We determine the biaxial strain in the (001) plane for which the volume per atom of BaTiAg2Se4 (I222) comes to 25.508 Å³, within 0.050 Å³, by a sequence of calculations with PBEsol in VASP. At settings other than -2, -1, 0, +1 and +2 %, no runs could be done.

A first run is made at −1 %. It gives 25.721 Å³. The current result is too high, and stretching a crystal usually gives it more volume. This fixes the side on which the next setting is chosen. At −2 % the calculation gives 25.515 Å³. Since this value satisfies the tolerance, the search terminates after two runs.